This section identifies which of 12 crystals of three elements reaches a refractive index of 1.71 to within 0.04. Each candidate is calculated in turn with PBEsol in ABINIT 10.8.3. Earlier calculations provide the band gap of each candidate, listed as follows.

\begin{tabular}{lr}
\hline
candidate & band gap (eV) \\
\hline
K3I2Cl (P-3m1) & 3.78 \\
B3PN2 (I-4m2) & 1.14 \\
Cs4SnS4 (P-43m) & 2.31 \\
YAlN2 (P3m1) & 1.76 \\
YScN2 (P3m1) & 1.25 \\
MgZnSe2 (P3m1) & 1.57 \\
CaPbF4 (R-3m) & 4.52 \\
GaBN2 (P3m1) & 3.32 \\
BaLiH3 (cubic perovskite) & 2.07 \\
Cs2PdC2 (P-3m1) & 1.62 \\
ScInN2 (P-4m2) & 1.26 \\
LuAgS2 (R-3m) & 1.84 \\
\hline
\end{tabular}

The choice of candidates follows a trend from earlier results for crystals of three elements: a larger band gap mostly comes with a lower refractive index.

For GaBN2, the first candidate, the refractive index comes out as 2.34. The value is too high. We therefore turn to CaPbF4, whose band gap is larger at 4.52 eV, and obtain 1.70. This crystal meets the target, and no further candidates are examined.